At which pressure does the lattice parameter a of Al2GaInN4 (P-6m2) come to 3.4442 Å, within 0.0020 Å? Calculations with PBEsol in VASP answer this. Only the settings 0, 2, 4, 6 and 8 GPa can be run.

The search starts at 4 GPa, which gives 3.4365 Å. Value so far: too low. Known behaviour: pressure usually shortens the lattice parameters. Next setting: 0 GPa, result 3.4541 Å. From a straight line through the two latest results, the target falls at roughly 2.3 GPa. The closest available setting is 2 GPa. It yields 3.4452 Å. This is within tolerance of the target, and the search ends.